Calculations with SevenNet-0 in SevenNet were used to find the biaxial strain in the (0001) plane that brought the in-plane stress of WMoN2 (P3m1) to 6.122 GPa, within 1.000 GPa. We could run the calculations at -2, -1, +1 and +2 %, and at no other settings.

First run at −1 %: −7.037 GPa.

Since the value was too low and more stretching needs more tensile stress, the setting was moved to +1 %. That run gave 5.912 GPa. This result was close enough to the target of 6.122 GPa, within the tolerance, and the search was finished.